**Search among crystals that contain indium for a specified Young's modulus**

Which of 10 crystals that contain indium has a Young's modulus of 96.3 GPa, to within 9.0 GPa? Candidates are calculated one after another with PET-OMAD-S in UPET.

The mean nearest-neighbour distance of each candidate is known from earlier calculations and is listed below.

```
candidate,mean nearest-neighbour distance (Å)
Sc3GaInN5 (Cm),2.18
AlGa3In2N6 (P3m1),1.96
Ba3In2O5F2 (I4/mmm),2.34
ScInAg2 (Heusler),2.89
Al2InBSb4 (Pmm2),2.50
Al2In2SbAs2P (C2),2.48
Sc3AlInN5 (R3m),2.20
RbInSe2 (R-3m),2.94
AlIn5As3P3 (Cm),2.50
Sc4InB2N7 (Cm),1.85
```

Among crystals that contain indium, earlier results indicate that a larger mean nearest-neighbour distance mostly goes with a lower Young's modulus. The choice of candidates follows this trend.

For the first candidate, RbInSe2, the calculation yields 46.0 GPa.

With the value too low, Al2InBSb4 is chosen next for its smaller mean nearest-neighbour distance of 2.50 Å. The calculation returns 69.4 GPa.

A straight line through the last two results puts the target at a mean nearest-neighbour distance of about 1.99 Å. Among the remaining candidates, AlGa3In2N6 comes nearest, with 1.96 Å, and it gives 198.0 GPa.

Linear estimation from the two latest results points to a mean nearest-neighbour distance near 2.39 Å. The remaining candidate closest to this is Ba3In2O5F2 (2.34 Å), for which the result is 96.3 GPa.

This is close enough to the target of 96.3 GPa, and the search concludes with this crystal after four runs.